This section records a search for the biaxial strain in the (001) plane that brings the mean nearest-neighbour distance of Na3VO4 (I-42m) to 1.9610 Å, with a tolerance of 0.0005 Å. All runs use PBE in the unnamed code. Calculations are available only at the following settings: 0, +0.8, +1.6 and +2.4 %.

At 0 %, the first run yields 1.9545 Å. It is known that stretching a crystal usually moves its atoms apart. With the current value too low, the next run therefore uses +0.8 % and returns 1.9577 Å.

A straight line through the last two runs reaches the target at about +1.62 %. The nearest available setting is +1.6 %, which gives 1.9607 Å. As this falls within the tolerance, the search is complete.